At what share of S replaced by Se does the band gap of CaS (rock salt) reach 1.94 eV, to within 0.01 eV? We answer this with PBEsol calculations in Quantum ESPRESSO 7.5. Calculations are available only at 0, 25, 50, 75 and 100 %, so the answer has to be one of these settings.

A first calculation at 0 % yields 2.16 eV. The first run used a setting at the end of the available range, and its result was too high. Only settings on one side therefore remain, and the next to try is 25 %, which gives 2.08 eV.

A straight line through the last two runs reaches the target at about 69 %. The nearest available setting is 75 %, which gives 1.94 eV. That is close enough to 1.94 eV, and the search stops after three runs.